Among 9 crystals of space group Cmm2, we search for one with a maximum atomic spin moment of 6.655 μB within 0.090 μB, calculating each candidate separately with PBEsol in the unnamed plane-wave code. The table below lists the mean nearest-neighbour distance of every candidate, taken from earlier calculations.

| candidate | mean nearest-neighbour distance (Å) |
|---|---|
| Nb2VWO8 | 1.96 |
| MnW | 2.48 |
| FeCu3Se2S2 | 2.25 |
| HfTi2MoO8 | 1.97 |
| KEuZn5Pd5 | 2.65 |
| HfTi2WO8 | 1.96 |
| HfTi2TaO8 | 1.98 |
| HfTi2VO8 | 1.94 |
| MnCu3Se2S2 | 2.23 |

For crystals of space group Cmm2, earlier results show that a larger mean nearest-neighbour distance mostly goes with a larger maximum atomic spin moment, and the choice of candidates followed this trend. FeCu3Se2S2 is calculated first, with a result of 2.486 μB. The result is below the target, so we choose a crystal with a larger mean nearest-neighbour distance, namely KEuZn5Pd5 (2.65 Å). It gives 6.698 μB. The search stopped here, since this crystal gives the required value within the tolerance.